We look for the strain along [100] under uniaxial stress that brings the mean nearest-neighbour distance of TiTaC2 (Pmmn) to 2.1870 Å (tolerance 0.0010 Å), calculating with r2SCAN+SOC in the unnamed plane-wave code. The calculations can be run at 0, +0.8, +1.6 and +2.4 % and at no other settings.

A first run at 0 % yields 2.1848 Å. Stretching a crystal usually moves its atoms apart. With the value so far too low, the search continues at +1.6 %, which yields 2.1940 Å. Between 0 % and +1.6 % lies the target, so we run at +0.8 %, which gives 2.1900 Å. The closest result is 2.1848 Å for 0 %, which is still outside the tolerance. Its neighbour setting gives a result on the other side of 2.1870 Å, so the target lies between 0 % and +0.8 %. A straight line through both results crosses the target at about +0.34 %.